The aim is to find the pressure at which the minimum optical phonon frequency of GaCuSe2 (I-42d) reaches 52.24 cm⁻¹, within 1.00 cm⁻¹. This is determined by calculations with SevenNet-0 in SevenNet. The runs are restricted to the settings 0, 2, 4 and 6 GPa.

The search was started at 4 GPa, where a value of 39.85 cm⁻¹ was obtained. The value falls short of the target, and with a single point the direction of change is unknown. A second calculation at 2 GPa gave 46.29 cm⁻¹. Joining the last two results by a straight line puts the target at roughly 0.2 GPa. At 0 GPa, the nearest available setting, the result was 52.31 cm⁻¹. With 52.31 cm⁻¹ at 0 GPa, the target is met, and the search ends after three runs.